Using r2SCAN in Quantum ESPRESSO 7.5, we calculate the minimum direct gap of 15 crystals of space group R3m one by one until a value of 4.164 eV, within 0.100 eV, is found. The geometries were taken from a preceding relaxation with PBEsol.

For all candidates, the mean atomic mass is known in advance, as given in the following table.

```
candidate  mean atomic mass (u)
KBrO3                      33.4
CsLiTa2O6                  59.8
ZnS                        48.7
SrTiO3                     36.7
KClO3                      24.5
B2CS                       16.4
Al2O3                      20.4
MgZnO2                     30.4
CaTiO3                     27.2
KNbO3                      36.0
Mg2Zn3O5                   32.5
K2TaNbO6                   44.8
SiC                        20.0
LiNbO3                     29.6
CdZnS2                     60.5
```

In crystals of space group R3m, as earlier results show, those with a higher mean atomic mass mostly have a smaller minimum direct gap. The search is directed accordingly.

The search begins with Al2O3. Its minimum direct gap is 4.836 eV. With the result above the target, we continue with LiNbO3, whose mean atomic mass is higher at 29.6 u. It gives 4.153 eV. This crystal is therefore the one that was sought, and the search ends after two runs.